In this part we want to find which of 10 crystals of three elements has an elastic constant C12 of 37.08 GPa, within 2.00 GPa. The elastic constant C12 is calculated for one candidate at a time with SevenNet-l3i5+D3(BJ) in SevenNet. From earlier calculations we already know the mean nearest-neighbour distance for every candidate. These values are shown here:

| candidate | structure | mean nearest-neighbour distance (Å) |
|---|---|---|
| Zn2Al2Se5 | P-3m1 | 2.443 |
| MgHgSe2 | P6_3mc | 2.606 |
| YAgF4 | R-3m | 2.293 |
| Mg2PI | R3m | 2.519 |
| LiAsO2 | R-3m | 2.176 |
| Zn2PCl | P3m1 | 2.345 |
| ScBiO4 | I-4 | 1.991 |
| Al2AsP | P-4m2 | 2.389 |
| In2TeSe | P6_3mc | 2.761 |
| LiTaO3 | R3c | 1.949 |

To pick candidates, we used a trend from earlier results for crystals of three elements. There, a larger mean nearest-neighbour distance mostly comes with a lower elastic constant C12.

For Zn2PCl, our first candidate, we get an elastic constant C12 of 45.14 GPa.

This is too high, so next we tried a crystal with a larger mean nearest-neighbour distance: Al2AsP, whose mean nearest-neighbour distance is 2.389 Å. It gives 42.54 GPa.

Since this is too high, the next candidate should have a larger mean nearest-neighbour distance. We chose Zn2Al2Se5 (2.443 Å) and got 40.15 GPa.

The linear estimate from the last two results is a mean nearest-neighbour distance of about 2.512 Å. We chose Mg2PI, the nearest of those left at 2.519 Å, and got 38.39 GPa.

This crystal fits the target of 37.08 GPa, and the search ends after four runs.